Among 12 crystals of space group P4/mmm, the aim was an elastic constant C44 of 79.7 GPa to within 7.0 GPa. Each candidate was calculated in turn with PBEsol in VASP. Earlier calculations had given the volume per atom for every candidate, as listed below.

| candidate | volume per atom (Å³) |
|---|---|
| CaPbBi2 | 29.494 |
| ScAl2InN4 | 10.343 |
| Hg4TeSe2S | 23.572 |
| TiNbCN | 10.231 |
| CdCu | 15.448 |
| ZnAgPt2 | 14.934 |
| TiNb3 | 17.158 |
| Cd3BN3 | 13.299 |
| TiTaSi2 | 16.335 |
| CsSnI2Br | 43.978 |
| InAg2Au | 17.777 |
| Na2TaNbO6 | 12.287 |

Earlier results for crystals of space group P4/mmm showed that those with a larger volume per atom mostly had a lower elastic constant C44, and this guided the choice.

For the first candidate, CaPbBi2, the elastic constant C44 came out as 19.4 GPa. Since the result was too low, we chose InAg2Au, with a smaller volume per atom of 17.777 Å³. It gave 35.6 GPa. The value fell short of the target, so we moved to a smaller volume per atom and took ScAl2InN4 (10.343 Å³), which gave 185.9 GPa. From a straight line through the two latest results, the target lay near a volume per atom of 15.596 Å³. We took CdCu, at 15.448 Å³, and obtained 71.0 GPa. The linear estimate pointed to a volume per atom of about 15.061 Å³. Among the remaining candidates, ZnAgPt2 was nearest with 14.934 Å³, and it gave 81.3 GPa. That matched the target of 79.7 GPa, so the search stopped after five runs.